We looked for a crystal with an elastic constant C13 of 190 GPa, within 3 GPa, among 12 crystals of space group I4/mmm. Each candidate was calculated in turn with PBEsol in the unnamed code. The table below lists the formation energy of the candidates, taken from earlier calculations.

\begin{tabular}{lr}
\hline
candidate & formation energy (eV/atom) \\
\hline
Ni8W & -0.0850 \\
Ti2AlCu & -0.2571 \\
Sc2PC2 & -0.5033 \\
LiAu8 & -0.1569 \\
Zr3RuN4 & -1.3202 \\
AlAu2 & -0.3570 \\
ThNi2Si2 & -0.9099 \\
NiCu2Ru & 0.2861 \\
Ta2CuRh & -0.1587 \\
Ta2AgRu & 0.0730 \\
Ti2VCN2 & -1.4429 \\
Zr3C2N & -1.3019 \\
\hline
\end{tabular}

Previous results had indicated that, among crystals of space group I4/mmm, a higher formation energy usually meant a higher elastic constant C13, and candidates were chosen with this in view.

The first candidate was LiAu8, whose elastic constant C13 came out at 143 GPa.

The result fell short of the target, and a candidate with a higher formation energy was chosen, NiCu2Ru at 0.2861 eV/atom. This gave 189 GPa.

The crystal examined last was accordingly the one being looked for.